We want the volume per atom of MgZn2O3 (Cmc2_1) at 11.722 Å³, within 0.020 Å³, and need the biaxial strain in the (010) plane that gets us there. Method: rigid-ion Morse, program: LAMMPS 22 Jul 2025. The available settings are limited to -2, -1, 0, +1 and +2 %, and the answer must be sought among these.

We started at +1 % and got 11.864 Å³. With the value too high and knowing that stretching a crystal usually gives it more volume, we step over to -1 %. That run gives 11.684 Å³. -1 % and +1 % enclose the target. Trying 0 %, which sits between them, gives 11.774 Å³. Between -1 % and 0 %, which sit next to each other among the available settings, the result passes through 11.722 Å³, but neither run lands within the tolerance. We keep -1 % as the closest, at 11.684 Å³. Drawing a straight line between the two gives about -0.6 % for the target.